We look for a formation energy of -3.10 eV/atom, within 0.03 eV/atom, among 11 crystals of space group P4/mmm. Each candidate gets its own PBE+U calculation in VASP.

The following table gives the mean atomic mass, known in advance, for all candidates:

```
candidate    mean atomic mass (u)
CsSr2V3O10                     39
Gd2In8Fe                      117
K2MgCoF6                       28
SrHoNi2O5                      50
BaPrMn2O6                      48
K2MgMnF6                       27
RbEu2Nb3O10                    52
Cs2MnCoF6                      49
K2MgNiF6                       28
K3NiCu2F9                      32
Na2MnZnF6                      28
```

The choice is guided by earlier results. For crystals of space group P4/mmm, a higher mean atomic mass mostly means a higher formation energy. We start with CsSr2V3O10, which gives -2.66 eV/atom. Above target. We move to a lower mean atomic mass and calculate K2MgMnF6, at 27 u. This gives -3.30 eV/atom. By a linear estimate, the target corresponds to a mean atomic mass of about 31 u. Among those left, K3NiCu2F9 (32 u) is closest. The calculation gives -2.47 eV/atom. Too high. Next comes K2MgCoF6, whose mean atomic mass is lower at 28 u. Its result is -3.11 eV/atom. Its result lies within the tolerance of the target value, -3.10 eV/atom. This crystal is the one sought.